Adjusting the biaxial strain in the (100) plane to reach a required minimum direct gap of AlGa2As2P (I-4m2)

A minimum direct gap of 1.330 eV, within 0.030 eV, is targeted for AlGa2As2P (I-4m2) by varying the biaxial strain in the (100) plane. All runs were made in SIESTA with PBEsol+D3(BJ). Apart from -3.6, -2.4, -1.2 and 0 %, no settings are accessible to the runs.

A first calculation was made at 0 %, giving 1.488 eV. A result that is too high at the edge of the range leaves only one direction open. Accordingly, -2.4 % was chosen next, giving 1.103 eV. A straight line through the last two runs reaches the target at about -1.0 %. The nearest available setting is -1.2 %, which gives 1.318 eV. That lies within the tolerance, and no further runs were needed.